The task is to set the pressure so that the lattice parameter a of HfTaNb2C4 (Cmmm) is 6.4146 Å, give or take 0.0010 Å. We use MACE-MPA-0 calculations in MACE. Only the following settings are possible for the runs: 0, 1.5, 3 and 4.5 GPa.

The first run is at 4.5 GPa. It gives 6.3879 Å.
The value so far is too low. We know that pressure usually shortens the lattice parameters. So the next run used 3 GPa. It gave 6.3967 Å.
A linear estimate from the last two runs gives about -0.1 GPa. The closest setting we have is 0 GPa. The run there gives 6.4149 Å.
This result is within the tolerance. The search took three runs in total.